The aim of this numerical experiment is to find the biaxial strain in the (111) plane at which the strain normal to the plane of PbF2 (fluorite) reaches 1.637 %, within 0.300 %, using PBEsol calculations in Quantum ESPRESSO. Only the settings -3, -1.5, +1.5 and +3 % are admissible in the runs, which means that the search proceeds over these values alone.

The search opens with a run at +3 %, which gives -3.328 %. As the current result is too low and a crystal that is stretched in a plane usually gets thinner across it, the search continues on the side this indicates, with -1.5 %. That run gives 1.758 %. Since this falls inside the tolerance, the search ends, after two runs in total. From interpolation between the runs, a value of exactly 1.637 % corresponds to a setting of about -1.39 %.